# The Debye temperature of Pt (fcc) and the share of Pt replaced by Ir that delivers it

The aim here is to find the share of Pt replaced by Ir at which Pt (fcc) has a Debye temperature of 444.5 K, give or take 10.0 K, using calculations with PBEsol in VASP 6.6.1. The calculations can only be run at a fixed set of settings, however: 0, 25, 50, 75 and 100 %.

A first calculation at 50 % comes out at 344.6 K. The value falls short of the target. With only one point, the direction is not yet clear, so we try 100 % next, which yields 447.9 K. This falls within the tolerance of the target, and the search ends after two runs. Exactly 444.5 K would come at roughly 98.4 %, to judge by interpolating between the runs.